Ba (bcc): finding the isotropic strain that gives the wanted shortest interatomic distance

Using PBE in the unnamed code, I searched for the isotropic strain at which Ba (bcc) has a shortest interatomic distance of 4.289 Å, to within 0.009 Å. The available runs cover -3, -2.5, -1.5, -1, -0.5, 0, +1, +1.5, +2.5 and +3 % and nothing in between.

Starting at 0 %, I obtain 4.351 Å. With the value too high, I used what is known from physics: stretching the lattice lengthens the bonds. That pointed me to -0.5 %, and the run gave 4.329 Å. By a linear estimate from the last two runs, the target lies near -1.41 %. I run the closest available setting, -1.5 %, and get 4.286 Å. This result meets the target within the tolerance, and three runs were enough.